Aim: find the biaxial strain in the (0001) plane at which W2TeSe3 (P3m1) has a volume per atom of 21.8 Å³, within 0.1 Å³, using optB88-vdW in CP2K. We can run at -3, -1.5, 0, +1.5 and +3 % only.

A first run at 0 % yields 22.8 Å³. The value so far is too high. Since stretching a crystal usually gives it more volume, the next run uses -1.5 %, which gives 22.3 Å³. Drawing a straight line through the last two results puts the target near -3.0 %. The closest available setting is -3 %, which gives 21.8 Å³. The result is within tolerance, which ends the search after three runs.

Below are all runs from this page, in the order they were made.

```
strain (%)  volume per atom (Å³)
0                           22.8
-1.5                        22.3
-3                          21.8
```